# Picking a candidate from hydrogen-doped crystals with a given substitution energy

Out of 8 hydrogen-doped crystals, the goal is one with a substitution energy of 4.453 eV, within 0.200 eV. Candidates are calculated one after another with r2SCAN+rVV10 in the unnamed plane-wave code. Previous calculations have already provided the distance to the site's neighbours of all candidates, as shown here:

```
candidate  crystal structure                     defect  mean distance to neighbours (Å)
Ga2O3                   Ia-3  H-doped, cell of 40 atoms                           2.1087
Ge                  P6_3/mmc  H-doped, cell of 48 atoms                           2.4225
MoO3                  P2_1/m  H-doped, cell of 32 atoms                           1.9239
LiNbO3                   R3c  H-doped, cell of 70 atoms                           2.3265
ZrSiO4              I4_1/amd  H-doped, cell of 36 atoms                           1.4783
GeNi2O4               spinel  H-doped, cell of 28 atoms                           1.5824
Ca2SiO4               I4/mmm  H-doped, cell of 35 atoms                           1.8345
PbTiO3                  P4mm  H-doped, cell of 30 atoms                           1.9703
```

What helps in picking candidates is that, for hydrogen-doped crystals, earlier results mostly pair a larger distance to the site's neighbours with a lower substitution energy.

Starting with H-doped Ca2SiO4, the result is 7.109 eV. Too high. A larger distance to the site's neighbours should help, so H-doped LiNbO3 is next, with a distance to the site's neighbours of 2.3265 Å, and it gives 2.511 eV. A straight line through the last two results puts the target at a distance to the site's neighbours of about 2.1187 Å. Of the remaining candidates, H-doped Ga2O3 comes nearest (2.1087 Å), and it gives 5.831 eV. Result after three runs: no crystal found. What we computed and the rule behind the search both point to a distance to the site's neighbours between 2.1087 Å and 2.3265 Å for the crystal we are after. Every untried candidate falls outside that range. The closest was H-doped Ga2O3, at 5.831 eV.